This memo records a search for the biaxial strain in the (0001) plane at which TiCrN2 (P-3m1) reaches a strain normal to the plane of -0.7 %, give or take 0.1 %. All runs use PBEsol in VASP. The settings open to me are -1, -0.5, +0.5 and +1 %. Nothing in between can be run.

Starting point: -0.5 %, with a result of 0.4 %. Status: the value is too high. From physics, a crystal that is stretched in a plane usually gets thinner across it. I therefore ran +0.5 % next, which returned -0.4 %. From the last two runs, a linear estimate points to about +0.87 %, so I chose +1 % as the nearest available setting. It gives -0.7 %. The result is within tolerance of the target, so no further runs are needed. Total: three runs.